The aim here is to find the strain along [001] under uniaxial stress at which Ba2MgWO6 (Fm-3m) attains a minimum optical phonon frequency of 92.7 cm⁻¹, to within 1.0 cm⁻¹. The minimum optical phonon frequency is computed with PBE in VASP 6.6.1. No settings other than -4.5, -3, -1.5 and 0 % were considered in the runs.

The search opens with a run at 0 %, which gives 112.5 cm⁻¹. Starting from an end setting, the search obtained a value above the target, so only settings on the opposite side remain under consideration. Of these, -3 % is taken next and gives 104.0 cm⁻¹. The direction was correct, though the step was not large enough. At -4.5 %, further on, the value is 92.1 cm⁻¹. This meets the target of 92.7 cm⁻¹ within the tolerance, which concludes the search after three runs. To reach exactly 92.7 cm⁻¹, an interpolation between the runs suggests a setting of about -4.42 %.